## Screening crystals that contain selenium by mean nearest-neighbour distance

Which of 12 crystals that contain selenium has a mean nearest-neighbour distance of 2.64 Å, within 0.02 Å? The mean nearest-neighbour distance was calculated with revPBE+D3(BJ) in Quantum ESPRESSO 7.5, one candidate at a time. We already know the mean atomic mass for all candidates, as shown below.

| candidate | structure | mean atomic mass (u) |
|---|---|---|
| CdSe | zinc blende | 95.69 |
| Mg2SeS | P3m1 | 39.91 |
| ZnSe2 | CdI2 type | 74.44 |
| Hg2TeSe | P-4m2 | 151.94 |
| ZnSe2 | P6_3/mmc | 74.44 |
| BiSbTeSe2 | R3m | 123.26 |
| Cd2SeS | P3m1 | 83.96 |
| CdPbSeS | R3m | 107.66 |
| ZnSe2 | Pa-3 | 74.44 |
| InSe | rock salt | 96.90 |
| Hg2SeS | P3m1 | 128.05 |
| HgSe | zinc blende | 139.78 |

Within crystals that contain selenium, the mean atomic mass and the mean nearest-neighbour distance have mostly risen together in earlier results: a higher mean atomic mass, a larger mean nearest-neighbour distance. That helps decide where to look.

First in line is Cd2SeS. Its mean nearest-neighbour distance is 2.56 Å.

Below the target, so the search turns to a higher mean atomic mass. For InSe, with a mean atomic mass of 96.90 u, the result is 2.90 Å.

A linear estimate from the last two results points to a mean atomic mass near 87.00 u. The closest remaining candidate is CdSe, at 95.69 u, which yields 2.64 Å.

So this is the crystal we were after, and no further candidates need checking.